We looked for a minimum direct gap of 0.928 eV, within 0.200 eV, among 12 crystals of space group I-4m2. One candidate at a time was calculated with r2SCAN in GPAW 26.7.0. The geometries come from an earlier relaxation with LDA.

The following table lists the mean atomic mass, which is known for every candidate.

| candidate | mean atomic mass (u) |
|---|---|
| Ga2InSb2As | 95.5 |
| ZrHfO4 | 55.6 |
| ZrTiO4 | 33.8 |
| Al2InSb2As | 81.2 |
| HfGeO4 | 52.5 |
| HfTiO4 | 48.4 |
| GaIn2As3 | 87.4 |
| Ga3Sb2As | 87.9 |
| Sc2SeS2 | 46.6 |
| HfSiO4 | 45.1 |
| Al2GaAs3 | 58.1 |
| Ga3AsP2 | 57.7 |

In earlier results for crystals of space group I-4m2, crystals whose mean atomic mass is higher mostly have a smaller minimum direct gap. We rely on this trend when selecting candidates. Ga2InSb2As was calculated first and gave a minimum direct gap of 0.328 eV. With the result below the target, we turned to Ga3Sb2As, whose mean atomic mass of 87.9 u is lower. It yielded 0.568 eV. The last two results define a straight line that reaches the target at a mean atomic mass of about 76.5 u. The nearest remaining candidate, Al2InSb2As with 81.2 u, gave 0.868 eV. It is therefore the crystal that was looked for. The search required three runs.